The pressure at which the Fermi velocity of MgCuPCl (Pmm2) reaches 4.738 ×10⁵ m/s, within 0.020 ×10⁵ m/s, is determined from PBE calculations performed with GPAW 26.7.0. Calculations were restricted to 0, 1.5, 3 and 6 GPa.

The search is started at 0 GPa, where 4.657 ×10⁵ m/s is obtained.

The value from the first run at an extreme setting was found to be too low, which left settings on one side only. 3 GPa was taken next and gave 4.831 ×10⁵ m/s.

A linear estimate from the last two runs places the target near 1.4 GPa, so the closest available setting, 1.5 GPa, is used next and yields 4.733 ×10⁵ m/s.

The tolerance is therefore satisfied, and the search was completed after three runs.